Identifying which of the crystals of two elements meets a set minimum direct gap

Calculations with mBJ in VASP 6.6.1 were run on one candidate at a time to find which of 9 crystals of two elements had a minimum direct gap of 2.354 eV, within 0.200 eV. The crystal structures had been relaxed with r2SCAN before these calculations.

Each candidate is listed below with its mean atomic mass, which was known before the search.

| candidate | structure | mean atomic mass (u) |
|---|---|---|
| Al2O3 | R-3c | 20 |
| Pb3O4 | Pbam | 98 |
| MgSe | R3m | 52 |
| Au2O3 | Fdd2 | 88 |
| InN | wurtzite | 64 |
| Ag2Te | Cmcm | 114 |
| Ge3N4 | I-43d | 39 |
| SnS | Pnma | 75 |
| MgS | P6_3mc | 28 |

In earlier results for crystals of two elements, a smaller minimum direct gap was mostly found where the mean atomic mass was higher. This trend guided the search.

Starting with Al2O3, the result was 7.992 eV.

Since the last result exceeded the target, Pb3O4 was tried next, as its mean atomic mass of 98 u was higher. It gave 2.325 eV.

This crystal was accepted as the one sought, which ended the search.